At which share of In replaced by Al does the mean nearest-neighbour distance of In4As3P (Pmm2) equal 2.5097 Å, within 0.0090 Å? Calculations with PET-OMAD-S in UPET 0.3.1 settle it. Settings are fixed in advance. They are 0, 25, 50, 75 and 100 %, and runs are possible at these only.

The first run is at 75 %. It gives 2.4319 Å. Too low so far. To find the direction, the next run is at 25 %. The result is 2.5073 Å. The result meets the target of 2.5097 Å within the tolerance. The search stops after two runs.